The lattice parameter b of NbWSe2S2 (single layer) as a function of the share of Se replaced by Te

The question here is which share of Se replaced by Te brings the lattice parameter b of NbWSe2S2 (single layer) to 5.82 Å within 0.01 Å, and we address it with MACE-MPA-0 in MACE. Because the runs could be performed only at 0, 25, 50, 75 and 100 %, the search for the wanted value is restricted to these settings.

Starting at 75 %, the calculation returns 5.90 Å. The result lies above the target, and with only one run the direction is unknown, so a second run follows at 25 %, giving 5.82 Å. This lies within the tolerance, so the search ends here.